Searching films that contain nickel for a target work function

Which of 12 films that contain nickel has a work function of 3.61 eV, within 0.05 eV? You calculate the work function for one candidate at a time with LDA in SIESTA.

We start from known values. The next table gives the mean nearest-neighbour distance of each candidate from earlier work.

| candidate | crystal structure | film | mean nearest-neighbour distance (Å) |
|---|---|---|---|
| NiCu4Ag2(001) | – | 8 Å, Ag at the surface | 2.46 |
| Ni2Cu5(100) | C2/m | 8.2 Å | 2.41 |
| NiIrSi2(100) | Pmn2_1 | 5.2 Å | 2.28 |
| VNi2(010) | Immm | 5.3 Å | 2.43 |
| ZnNi(110) | – | 12 Å, Zn at the surface | 2.41 |
| ZrNi(001) | – | 8 Å, Ni at the surface | 2.49 |
| MnNiSb(110) | half-Heusler | 4.1 Å | 2.37 |
| NiPtSi2(010) | Pmc2_1 | 5.9 Å | 2.29 |
| CoNi2(0001) | CdI2 type | 6.0 Å | 2.38 |
| NiGe(100) | – | 8 Å, Ge at the surface | 2.33 |
| CoNi3Si4(001) | – | 11 Å, Co at the surface | 2.24 |
| Hf3NiPd3Si2(001) | – | 11 Å, Ni at the surface | 2.47 |

Earlier results for films that contain nickel show that a larger mean nearest-neighbour distance mostly goes with a smaller work function. We use this to choose the next candidate.

NiGe(100) comes first, with a work function of 4.64 eV. To bring the value down, you take ZrNi(001), with a larger mean nearest-neighbour distance (2.49 Å), and obtain 3.62 eV. The value is close enough to 3.61 eV, so this crystal is the answer.